The question is at which uniaxial strain along x the volume per atom of BP (zinc blende) comes to 12.4 Å³, within 0.1 Å³. The runs use PBE in the unnamed code. Calculations can be done at -2.66, -0.44, 0 and +5.5 % and at no other setting.

At -0.44 %, the first run gives 11.7 Å³.

The value is too low. We know that stretching a crystal usually gives it more volume. So we move to 0 %. The result is 11.8 Å³.

Right direction, too short a step. Next run further on, at +5.5 %: 12.4 Å³.

This matches 12.4 Å³ within the tolerance. The search stops after three runs.